The maximum zone-centre phonon frequency without LO shift of AgO (P4_2/mmc) is to be brought to 506.08 cm⁻¹, within 0.90 cm⁻¹. The required biaxial strain in the (001) plane is found by runs with LDA, done in SIESTA 5.4.2. The runs are limited to -0.75, 0, +0.75 and +1.5 %.

The search is started at 0 %. The result is 511.31 cm⁻¹. Too high a value is obtained. One run does not show the direction. A second run is therefore made at +0.75 %, with 508.63 cm⁻¹. By a linear estimate, about +1.46 % is needed. This is rounded to +1.5 %. There, 504.03 cm⁻¹ is obtained. Between +0.75 % and +1.5 %, no further settings are available. The target of 506.08 cm⁻¹ falls between their results, but neither is within the tolerance. The closer value, 504.03 cm⁻¹, is given by +1.5 %. By a straight line between the two results, the target would be reached at about +1.17 %.